## The strain along [1-100] under uniaxial stress that gives Li2TaNbO6 (R-3) a chosen uniaxial stress

Runs with PBE in VASP search for the strain along [1-100] under uniaxial stress that brings the uniaxial stress of Li2TaNbO6 (R-3) to -3.1 GPa, within 0.3 GPa. Runs are possible only at -1.5, -0.75, +0.75 and +1.5 %.

Run one: -0.75 %, giving -1.7 GPa. The value so far is too high. Since more stretching needs more tensile stress, the next setting is -1.5 %. It gives -3.3 GPa. This lies within the tolerance. Done in two runs.